Determination of the biaxial strain in the (001) plane at which BaSrIrO4 (I4mm) attains a specified volume per atom

The aim is a volume per atom of 15.138 Å³ (tolerance 0.040 Å³) for BaSrIrO4 (I4mm), to be reached by adjusting the biaxial strain in the (001) plane. All runs are carried out with MACE 0.3.16 at the MACE-MPA-0 level. Only the settings -1.2, 0, +1.2 and +2.4 % can be used for runs.

A first calculation is made at +2.4 %, with the result 15.584 Å³. A value that is too high has been obtained up to this point. Given that stretching a crystal usually gives it more volume, the next run is made at +1.2 %. The result is 15.344 Å³. A straight line through the last two runs reaches the target at about +0.2 %. The nearest available setting, 0 %, gives 15.111 Å³. The target of 15.138 Å³ is thus reached within the tolerance, and the search ends here.